Target: a density of states near the Fermi level of 1.367 states/eV per atom, within 0.050 states/eV per atom, among 13 crystals of space group P4/mmm that contain tantalum. Candidates are run one by one with AM05 in VASP.

Candidates and their mean nearest-neighbour distance, known from earlier calculations:

```
candidate  mean nearest-neighbour distance (Å)
TiTa                                    2.7539
ZrTaN2                                  2.2257
ZrTaPb2O6                               2.1902
Ba2TiTaO6                               2.1633
TaCrN2                                  2.1071
TaPtSi2                                 2.6491
HfTaC2                                  2.2465
TiTaPb2O6                               2.1305
TaAlIr2                                 2.6333
Sr2ZrTaO6                               2.1935
TiTaRu2                                 2.6552
TaNbRu2                                 2.6924
Ba2ZrTaO6                               2.2185
```

The choice is guided by earlier results for crystals of space group P4/mmm that contain tantalum: where the mean nearest-neighbour distance is larger, the density of states near the Fermi level is mostly higher as well. Calculated first, TiTaPb2O6 has a density of states near the Fermi level of 0.291 states/eV per atom. To bring the value up, TiTa follows, whose mean nearest-neighbour distance of 2.7539 Å is larger. Result: 1.554 states/eV per atom. A linear estimate gives a mean nearest-neighbour distance of about 2.6616 Å. The closest remaining candidate is TiTaRu2, at 2.6552 Å, with 0.771 states/eV per atom. A straight line through the last two results puts the target at a mean nearest-neighbour distance of about 2.7303 Å. Of those left, TaNbRu2 comes nearest (2.6924 Å) and gives 0.867 states/eV per atom. Outcome: no match. The results and the search rule set a window for mean nearest-neighbour distance from 2.6924 Å to 2.7539 Å. No untried candidate lies in the window. The closest result was 1.554 states/eV per atom, for TiTa.